We want to find the pressure at which LiSbS2 (Pmmm) has a lattice parameter b of 3.64 Å, allowing 0.01 Å either way. Each run is a calculation with LDA in SIESTA 5.4.2. Runs are available at 0, 2, 4 and 8 GPa and at no other settings.

The first run, at 2 GPa, gives 3.60 Å.

It helps to recall that pressure usually shortens the lattice parameters. With the value too low, this points us toward 0 GPa, which gives 3.64 Å.

This is within the tolerance of the target, so the search ends here after two runs.